Problem: at which biaxial strain in the (0001) plane does the mean nearest-neighbour distance of Lu4Ti3O12 (R-3) reach 1.9792 Å, to within 0.0010 Å? We answer this with SevenNet-0+D3(BJ) calculations in SevenNet 0.13.0. Keep in mind that calculations are available only at -3, -2, -1 and 0 %, so the answer has to be one of these settings.

The calculation at 0 % comes out at 1.9954 Å. So far the result is too high. Recall that stretching a crystal usually moves its atoms apart. Following that, we try -1 % next and obtain 1.9871 Å. A linear estimate from the last two points puts the target near -2.0 %. We take the closest setting, -2 %, and obtain 1.9798 Å. The target is met within the tolerance, and the search is complete.